Which of 10 crystals of space group C2/m has an effective electron mass of 1.00 mₑ, within 0.01 mₑ? Candidates are calculated one at a time with r2SCAN using VASP. The structures used here come from an earlier relaxation with PBE+D3(BJ).

For reference, the table gives the minimum direct gap of all candidates. The numbers are from earlier calculations.

```
candidate  minimum direct gap (eV)
HgBiO2                        1.41
CaCdCl4                       4.44
CaCdBr4                       3.65
GaIn2Se3                      1.37
B2PN                          1.34
AlCl3                         5.90
CaCdI4                        2.92
SbSeS                         1.13
MgCdCl4                       4.77
BiSeS                         1.20
```

Among crystals of space group C2/m, a larger minimum direct gap usually goes with a larger effective electron mass. The search uses this to pick the next candidate.

First, SbSeS is calculated. It gives 0.26 mₑ. This is too low. So a crystal with a larger minimum direct gap is next: MgCdCl4, with 4.77 eV. It gives 0.47 mₑ. The result is below the target. The next candidate should have a larger minimum direct gap. That is AlCl3, at 5.90 eV, which gives 1.00 mₑ. The search is complete after three runs. This crystal meets the target.